The task is to find the biaxial strain in the (001) plane at which the band gap of Ga2InP3 (Imm2) reaches 1.259 eV, within 0.004 eV. PBEsol calculations in VASP provide the answer. The setup permits calculations at -2, -1, 0, +1 and +2 % and at no other settings.

At +1 %, the first run yields 1.175 eV. The value falls short of the target. A single run gives no direction, so we try +2 % next and get 1.045 eV. A straight line through the last two runs reaches the target at about +0.4 %. The nearest available setting is 0 %, which gives 1.214 eV. The straight line through the two latest runs hits the target at about −0.5 %. We take −1 %, the nearest setting, and obtain 1.248 eV. The step helps but does not reach the target. The next run, at −2 %, gives 1.258 eV. That meets the target of 1.259 eV within the tolerance, and the search stops.

All runs described so far appear in the table below in the order they were made.

```
strain (%)  band gap (eV)
1                   1.175
2                   1.045
0                   1.214
−1                  1.248
−2                  1.258
```